Locating a crystal with a given density among crystals of two elements

Among 13 crystals of two elements, which one has a density of 5.238 g/cm³, to within 0.300 g/cm³? Each candidate is calculated in turn with optB86b-vdW, using VASP 6.6.1. The mean atomic mass needs no calculation, as it is known for all candidates. It is shown in the table below.

```
candidate,mean atomic mass (u)
GaPb (I-4m2),138.5
Al2Ru (antifluorite),51.7
LiAl (Fd-3m),17.0
SnC (wurtzite),65.4
TiPd7 (Fm-3m),99.1
TiNi (P4/nmm),53.3
HfO2 (Pca2_1),70.2
Mo2Si (P-62m),73.3
Si2Sn (P6/mmm),58.3
RbH (rock salt),43.2
ZnAg (CsCl type),86.6
ZrTe (rock salt),109.4
Al7Pb (P4/mmm),49.5
```

To guide the choice, we rely on earlier results for crystals of two elements: where the mean atomic mass is higher, the density is mostly higher as well. The search begins with LiAl, for which the result is 1.754 g/cm³. This is too low, so the next candidate should have a higher mean atomic mass: TiNi, with 53.3 u. It gives 6.613 g/cm³. From a straight line through the two most recent results, we need a mean atomic mass of about 43.0 u. RbH, with 43.2 u, is the closest of the remaining candidates and gives 2.738 g/cm³. A linear estimate from the last two results suggests a mean atomic mass of about 49.7 u. Among those left, Al7Pb is nearest, with 49.5 u. Its result is 4.345 g/cm³. Too low. A higher mean atomic mass should help, so Al2Ru is next, with a mean atomic mass of 51.7 u. It gives 5.159 g/cm³. This is the crystal we were looking for, so the search stops here.